**Search among crystals of space group R3m that contain sulfur for a prescribed Fermi velocity**

LDA (VWN) calculations in FLEUR are used to identify, among 9 crystals of space group R3m that contain sulfur, a crystal whose Fermi velocity equals 2.1 ×10⁵ m/s within 0.1 ×10⁵ m/s. One candidate is calculated at a time. Structural relaxation was performed separately, using PBE+D3(BJ), before the properties were computed. The table below lists the previously known mean atomic mass of each candidate.

```
candidate  mean atomic mass (u)
TaS2                       81.7
NbTeS                      84.2
AuBiSeS                   129.2
SnSeS                      76.6
NbS2                       52.3
ZrSeS                      67.4
AuSbSeS                   107.4
ReTeS                     115.3
TiSeS                      53.0
```

For crystals of space group R3m that contain sulfur, it is known from earlier results that the Fermi velocity is mostly higher where the mean atomic mass is higher. This relation is applied when candidates are chosen. ReTeS is calculated first and gives 3.2 ×10⁵ m/s. A lower mean atomic mass is sought next because the value is too high, and NbTeS, with a mean atomic mass of 84.2 u, gives 2.1 ×10⁵ m/s. With this value, the target of 2.1 ×10⁵ m/s is reached, and this crystal was taken as the answer after two runs.